Which of 9 crystals that contain oxygen has an effective electron mass of 0.33 mₑ, within 0.02 mₑ? We compute the effective electron mass one candidate at a time with LDA in VASP 6.6.1. All crystal structures had been relaxed with rVV10 before these calculations. Earlier calculations give the minimum direct gap of each candidate:

```
candidate   structure  minimum direct gap (eV)
ZnGeO2         P4/nmm                    2.031
MgGeSn2O4          Pm                    1.963
GeSnO2         Cmc2_1                    2.048
HfTi2Ge3O9       P4mm                    2.494
GePbO2         P4/nmm                    1.447
SnPbO2         Cmc2_1                    1.580
MgGeO2         P4/nmm                    2.110
HfGe3Sn2O9       P4mm                    2.132
WMo3O12            Pm                    2.285
```

Earlier results show that, for crystals that contain oxygen, the effective electron mass is mostly larger when the minimum direct gap is larger. This guides which candidate comes next. For HfGe3Sn2O9, the first candidate, the result is 0.52 mₑ. Too high. Next is SnPbO2, with the smaller minimum direct gap of 1.580 eV, giving 0.27 mₑ. Since the value is too low, we pick MgGeSn2O4 with its larger minimum direct gap (1.963 eV) and obtain 0.42 mₑ. After three runs, the search stops without a find. Going by the results and the search rule, the minimum direct gap should be between 1.580 eV and 1.963 eV, and none of the remaining candidates has a value in that range. The closest was SnPbO2, with 0.27 mₑ.